### Selecting from crystals of space group R32 by minimum direct gap

Our task is to find, among 8 crystals of space group R32, a crystal with a minimum direct gap of 1.7 eV, within 0.1 eV. Each candidate is calculated in turn with optB88-vdW, using SIESTA. Each candidate's volume per atom is already available from earlier calculations, and the table below sets these values out.

| candidate | volume per atom (Å³) |
|---|---|
| Y2SnPbO6 | 15.6 |
| Y2TiPbO6 | 15.1 |
| LaScAl2O6 | 10.6 |
| YAlO3 | 11.7 |
| SrZrAl2O6 | 10.5 |
| LaAl2BiO6 | 11.2 |
| SrHfAl2O6 | 10.5 |
| Y2ZrPbO6 | 15.2 |

Among crystals of space group R32, a larger volume per atom has mostly gone together with a smaller minimum direct gap in earlier results. We use this trend to decide which candidate to try next. The first candidate is LaAl2BiO6, and the calculation gives a minimum direct gap of 2.7 eV. Since the result is too high, YAlO3 comes next. Its volume per atom of 11.7 Å³ is larger. The calculation gives 4.2 eV. Against the rule of thumb, the result for YAlO3 moved away from the target, so the volume per atom alone does not settle the matter. We proceed with the next step. Since the result is too high, Y2SnPbO6 comes next. Its volume per atom of 15.6 Å³ is larger. The calculation gives 1.1 eV. A linear estimate from the last two results places the target near a volume per atom of 14.8 Å³. Among those left, Y2TiPbO6 comes closest with 15.1 Å³, and the calculation gives 1.7 eV. The calculation for Y2TiPbO6 gives 1.7 eV, which meets the target, so the search ends after four runs.